## Finding the share of Cl replaced by H that gives LiCl (rock salt) a target longitudinal speed of sound

Goal: a longitudinal speed of sound of 5.6 km/s for LiCl (rock salt), within 0.2 km/s, by varying the share of Cl replaced by H. All runs use PET-OMAD-S in UPET. Only the settings 0, 25, 75 and 100 % are available for runs.

Starting at 75 %, the result is 7.7 km/s.

The result lies above the target, and a single run gives no direction. The run at 100 % gives 10.2 km/s.

The direction was wrong. A run at 25 %, on the other side, gives 6.0 km/s.

The last step went the right way but not far enough, so the next run is at 0 %, further on. It gives 5.5 km/s.

This meets the target 5.6 km/s within the tolerance. The search ends here, after four runs.